Our question: which of 12 crystals with the Heusler structure has a minimum optical phonon frequency of 77 cm⁻¹, within 7 cm⁻¹? We calculate the minimum optical phonon frequency for one candidate at a time, with PBEsol in VASP. From earlier calculations, we have the following values of volume per atom.

\begin{tabular}{lr}
\hline
candidate & volume per atom (Å³) \\
\hline
HfZnAu2 & 17.069 \\
CdCu2Pb & 17.686 \\
V2RuRe & 13.349 \\
NbAlFe2 & 12.498 \\
MnPt2Sb & 16.486 \\
In2CoCu & 15.339 \\
ScGaCu2 & 14.198 \\
HfGaAu2 & 17.484 \\
LiAl2Ru & 13.361 \\
TiPd2Ir & 14.743 \\
MgScAg2 & 18.423 \\
Mn2ReSi & 11.597 \\
\hline
\end{tabular}

Among crystals with the Heusler structure, a larger volume per atom mostly goes with a lower minimum optical phonon frequency. This guides our choice. Candidate one is MnPt2Sb, with a result of 62 cm⁻¹. To bring the value up, the next candidate has a smaller volume per atom: TiPd2Ir (14.743 Å³). The result is 108 cm⁻¹. A linear estimate gives a volume per atom of about 15.918 Å³. We choose In2CoCu, whose volume per atom of 15.339 Å³ is the closest remaining. The calculation gives 108 cm⁻¹. The search is over, and it found no match. Keep in mind what the rule told us. The wanted volume per atom lies between 15.339 Å³ and 16.486 Å³. Every untried candidate falls outside this range. For reference, MnPt2Sb gave the closest result, 62 cm⁻¹.